I want to find the biaxial strain in the (100) plane at which Ti2SeS (Imm2) has a density of 5.099 g/cm³, within 0.008 g/cm³. For this I use GFN1-xTB in tblite 0.8.0. The runs I have available cover -1.5, -0.75, 0, +0.75 and +1.5 % and nothing in between.

My first calculation is at 0 %. It gives 5.120 g/cm³.

The value so far is too high. Since stretching a crystal usually lowers its density, I move to +1.5 %, which gives 5.042 g/cm³.

Drawing a straight line through the last two results, I expect the target near +0.40 %. I take the closest available setting, +0.75 %, and get 5.081 g/cm³.

No available setting works here. The target of 5.099 g/cm³ falls between the results of the neighbours 0 % and +0.75 %, and neither is within the tolerance. The closest is +0.75 % at 5.081 g/cm³. Interpolating linearly, I would expect the target at roughly +0.40 %.